The task: find among 9 films that contain zinc one whose ionisation energy is 4.66 eV, within 0.04 eV. I worked through the candidates one at a time with revPBE in GPAW. The atomic positions and cells had been relaxed with PBEsol before I ran these calculations. Before choosing, it helps to look at the band gap of the candidates, which earlier calculations have already supplied. The table below gathers them.

<table>
<tr><th>candidate</th><th>crystal structure</th><th>film</th><th>band gap (eV)</th></tr>
<tr><td>ZnSnTeC(11-20)</td><td>R3m</td><td>7.6 Å</td><td>0.47</td></tr>
<tr><td>CdZnS2(11-20)</td><td>P3m1</td><td>7.9 Å</td><td>2.30</td></tr>
<tr><td>Zn2SeO(110)</td><td>–</td><td>8 Å, O at the surface</td><td>0.64</td></tr>
<tr><td>ZnCdTeSe(11-20)</td><td>P3m1</td><td>6.4 Å</td><td>1.99</td></tr>
<tr><td>MgZnHgS3(11-20)</td><td>P3m1</td><td>7.9 Å</td><td>1.98</td></tr>
<tr><td>MgZnCdTe3(10-10)</td><td>P6_3mc</td><td>7.7 Å</td><td>1.84</td></tr>
<tr><td>Zn4SeS3(11-20)</td><td>P3m1</td><td>3.8 Å</td><td>3.31</td></tr>
<tr><td>ZnHgSe2(11-20)</td><td>P3m1</td><td>4.1 Å</td><td>2.25</td></tr>
<tr><td>Mg2ZnS3(11-20)</td><td>P-3m1</td><td>9.1 Å</td><td>1.16</td></tr>
</table>

Among films that contain zinc, earlier results suggest that a larger band gap mostly goes with a higher ionisation energy. That gave me a way to choose.

First up is MgZnCdTe3(10-10), with an ionisation energy of 5.26 eV. The result is above the target, so I picked Zn2SeO(110), whose band gap is smaller at 0.64 eV. It gives 5.28 eV. That step with Zn2SeO(110) took me further from the target, which shows that the band gap is not everything. The search goes on. Since the value is too high, I chose ZnSnTeC(11-20), with a band gap of 0.47 eV, which is smaller. The result is 4.68 eV. That meets the target of 4.66 eV, so this crystal is the one.